For AlN (wurtzite), the share of Al replaced by Ga giving a Young's modulus of 296.66 GPa, within 2.00 GPa, was sought. The runs used PBEsol in VASP. Runs were available for 0, 25, 50, 75 and 100 %, and only for these.

The search began at 100 %, which gave 272.35 GPa. With the first run at the end of the range and its value too low, only one direction was left to search. The run at 50 % followed and returned 284.09 GPa. The direction was right but the target was not yet reached, so a run at 0 % followed, giving 299.93 GPa. Since the results at 0 % and 50 % bracketed the target, the next run was at 25 %, which lies between them. The result was 291.53 GPa. Between the neighbouring settings 0 % and 25 %, the results bracketed the target of 296.66 GPa, yet neither lay within the tolerance. The nearer of the two was 0 %, at 299.93 GPa. Interpolating in a straight line gave about 10 % for the target.

Every run mentioned above appears in the table that follows, ordered as it was carried out.

\begin{tabular}{lr}
\hline
share replaced (\%) & Young's modulus (GPa) \\
\hline
100 & 272.35 \\
50 & 284.09 \\
0 & 299.93 \\
25 & 291.53 \\
\hline
\end{tabular}